# Which of the films with (100) faces that contain oxygen had the electron affinity we wanted

We had 13 films with (100) faces that contain oxygen and wanted one with an electron affinity of 3.72 eV, give or take 0.10 eV. Each candidate took its own HSE06@PBE calculation in GPAW, one after the other. The geometries came from an earlier relaxation with PBEsol.

The table below gave the band gap for every candidate, taken from earlier calculations.

\begin{tabular}{lrrr}
\hline
candidate & crystal structure & film & band gap (eV) \\
\hline
In2O3(100) & Pbcn & 16.0 Å & 2.18 \\
YTaO4(100) & P2\_1 & 5.1 Å & 4.70 \\
SnSiO4(100) & Pmn2\_1 & 7.4 Å & 2.24 \\
HfGeO4(100) & Cmmm & 9.8 Å & 2.42 \\
TaNO(100) & C2/m & 12.4 Å & 3.65 \\
Mg4ZnO5(100) & C2/m & 17.2 Å & 1.79 \\
MgGeO3(100) & Pnma & 5.1 Å & 3.84 \\
Al2O3(100) & – & 12 Å, Al at the surface & 6.21 \\
ZnO(100) & P4\_2/mnm & 5.5 Å & 3.23 \\
Ga3InO6(100) & – & 12 Å, In at the surface & 3.69 \\
ZrHfO4(100) & I-4m2 & 4.0 Å & 6.33 \\
RbNaLi2O2(100) & Pmn2\_1 & 5.2 Å & 2.72 \\
LiSiNO(100) & Pca2\_1 & 13.0 Å & 5.14 \\
\hline
\end{tabular}

Earlier results for films with (100) faces that contain oxygen showed that those with a larger band gap mostly had a smaller electron affinity. We used that to guide the choice.

1. The search began with LiSiNO(100), at 1.89 eV.
2. That was too low, so the next crystal had a smaller band gap. It was ZnO(100), with 3.23 eV, and it gave 3.73 eV.

That matched 3.72 eV, which made this the crystal we had been after.